Calculations with HSE06@PBE in GPAW 26.7.0 are used to find the shear strain between [001] and [100] at which AlBN2 (P-4m2) has a band gap of 3.95 eV, within 0.01 eV. These calculations start from structures relaxed with another method, r2SCAN. Runs are available only at the following settings: 0, +1.5, +3 and +4.5 %.

Starting at +3 %, the run returns 3.93 eV. This is too low, and one run does not show which way to go. A second run at +4.5 % gives 3.89 eV. The last step increased the distance to the target. Switching sides to +1.5 % gives 3.95 eV. The result matches the target 3.95 eV within the tolerance, so no further runs are needed.